### Finding the biaxial strain in the (0001) plane that gives YAl3 (P6_3/mmc) a chosen maximum zone-centre phonon frequency without LO shift

This section searches for the biaxial strain in the (0001) plane that gives YAl3 (P6_3/mmc) a maximum zone-centre phonon frequency without LO shift of 310 cm⁻¹, within 1 cm⁻¹, using PET-OMAD-S in UPET 0.3.1. Runs are limited to -3.6, -2.4, -1.2 and 0 %, and no other setting can be chosen.

We start at 0 % and obtain 314 cm⁻¹.

With the first result too high and the first setting already at the edge of the range, there is only one direction left to search. Running −1.2 % next gives 310 cm⁻¹.

Since this is close enough to 310 cm⁻¹, within the tolerance, no further runs are needed. The search took two runs in total.